The aim was a mean nearest-neighbour distance of 1.9610 Å for Zn2GeSnO6 (R3), with a tolerance of 0.0020 Å, reached by varying the pressure. All runs were done in VASP at the PBE level. Runs were available for 0, 4, 8, 12 and 16 GPa, and only for these.

The search began at 0 GPa, which gave 1.9735 Å.

The value so far was too high. Because pressure usually brings the atoms closer together, the next run used 4 GPa, which gave 1.9614 Å.

This was within the tolerance, and the search ended after two runs.